The search covers 11 crystals that contain silver. The goal is a formation energy within 0.0600 eV/atom of -1.2802 eV/atom, computed with PBEsol in VASP 6.6.1 for one candidate after another. Each candidate's mean nearest-neighbour distance is already available from earlier calculations, as shown here.

```
candidate           mean nearest-neighbour distance (Å)
NiAgRu6 (P-6m2)                                  2.6229
Cd2Ag2AsPO8 (Amm2)                               1.8104
GaAgTe2 (I-42d)                                  2.6628
NaIn2AgSe4 (I-4)                                 2.6263
CuAgSi4P6 (Cm)                                   2.2459
VNiAg (Imm2)                                     2.5530
LiAgCO3 (P1)                                     1.5383
In3Ag5 (Pm)                                      2.8558
AlAgHg2S4 (I-42m)                                2.3691
TlAgGeF6 (F-43m)                                 2.0184
BaTiAg2Se4 (I222)                                2.5542
```

In earlier results on crystals that contain silver, the formation energy was mostly higher for those with a larger mean nearest-neighbour distance. This trend guides the choice.

For In3Ag5, the first candidate, the calculated formation energy is -0.0222 eV/atom.

The result lies above the target. A crystal with a smaller mean nearest-neighbour distance comes next, CuAgSi4P6 (2.2459 Å), and gives -0.1720 eV/atom.

The last result is above the target, so LiAgCO3 follows, whose mean nearest-neighbour distance of 1.5383 Å is smaller. It yields -1.3389 eV/atom.

The result meets the target, so this crystal ends the search.